Which of 11 crystals of space group P3m1 that contain oxygen has a mean nearest-neighbour distance of 1.82 Å, within 0.03 Å? To answer this, the mean nearest-neighbour distance is computed with LDA, using SIESTA 5.4.2, for one candidate at a time. The table lists each candidate together with its mean atomic mass, which is already known.

```json
[
  {"candidate": "GePbCO", "mean atomic mass (u)": 76.96},
  {"candidate": "HfTiSO", "mean atomic mass (u)": 68.60},
  {"candidate": "HfSi2GeO8", "mean atomic mass (u)": 36.27},
  {"candidate": "Mg4SiGeO8", "mean atomic mass (u)": 23.28},
  {"candidate": "LiPO2", "mean atomic mass (u)": 17.48},
  {"candidate": "MgCd2SnO4", "mean atomic mass (u)": 53.98},
  {"candidate": "Si3GeO8", "mean atomic mass (u)": 23.74},
  {"candidate": "BaGeCO", "mean atomic mass (u)": 59.49},
  {"candidate": "ZrHfSO", "mean atomic mass (u)": 79.44},
  {"candidate": "MgZn2O3", "mean atomic mass (u)": 33.84},
  {"candidate": "LiAsO2", "mean atomic mass (u)": 28.46}
]
```

Earlier results for crystals of space group P3m1 that contain oxygen show that those with a higher mean atomic mass mostly have a larger mean nearest-neighbour distance. This guides the choice of candidates. The first candidate is MgCd2SnO4, whose mean nearest-neighbour distance comes out as 2.11 Å. Since the result is above the target, a crystal with a lower mean atomic mass is chosen next. This is LiAsO2, whose mean atomic mass is 28.46 u, and its result is 1.94 Å. This is too high, so the next candidate should have a lower mean atomic mass: LiPO2, with 17.48 u. It gives 1.81 Å. That result is within the tolerance, so this is the crystal that was sought.